## A crystal with a set density of states near the Fermi level, sought among crystals of space group Imm2

Among 13 crystals of space group Imm2, one with a density of states near the Fermi level of 0.747 states/eV per atom, within 0.040 states/eV per atom, is to be found. Candidates are calculated one at a time with r2SCAN+rVV10 in VASP. Relaxation of the structures was done earlier, with PBEsol, a different method. Known in advance for all candidates is the mean atomic mass, given in the following table.

```
candidate   mean atomic mass (u)
CoNi2Pt2                   113.3
La2AuIrSi2                 120.5
GeSn                        95.7
Cd2SnTeSe2                 104.8
TiRuMo2N2                   61.5
Si3GeC2                     30.2
TaNbN2                      75.5
IrRu3                      123.9
GePb3C2                    119.7
TiNbMo2                     83.2
Si3GeSn2                    65.7
Ni2PdPt2                   122.8
ZrHf2Ti2N5                  61.4
```

Previous results for crystals of space group Imm2 indicate that a higher mean atomic mass mostly comes with a higher density of states near the Fermi level. Candidates were chosen with this in mind.

The search starts with GeSn, for which a density of states near the Fermi level of 0.067 states/eV per atom is obtained.

The value lies below the target. A higher mean atomic mass is therefore sought, and IrRu3, at 123.9 u, gives 0.756 states/eV per atom.

With 0.756 states/eV per atom, IrRu3 meets the target. This took two runs.